### A wanted density for Ce2BiO2 (I4/mmm), reached by changing the biaxial strain in the (100) plane

This search looks for the biaxial strain in the (100) plane that gives Ce2BiO2 (I4/mmm) a density of 8.127 g/cm³, within 0.030 g/cm³. All runs use PET-OMat-S in UPET. The choice is limited to -3, -1.5, 0, +1.5 and +3 %. Runs at other settings are not possible.

Run 1, at +1.5 %: 7.969 g/cm³. The value so far is too low. It is known that stretching a crystal usually lowers its density. So the next setting is 0 %. It gives 8.119 g/cm³. This is within the tolerance. The search ends here.